Target: a density of 4.326 g/cm³ (within 0.009 g/cm³) for Ti2SiC (R-3m). The biaxial strain in the (0001) plane is varied and each setting is calculated with PBEsol in GPAW. The answer is limited to the computed settings, which are -1.6, -0.8, 0, +0.8 and +1.6 %.

The search begins at +0.8 % with a result of 4.371 g/cm³.

The last result is too high. As stretching a crystal usually lowers its density, the next candidate is +1.6 %, whose run gives 4.325 g/cm³.

The result meets the target of 4.326 g/cm³ within the tolerance. The search is complete.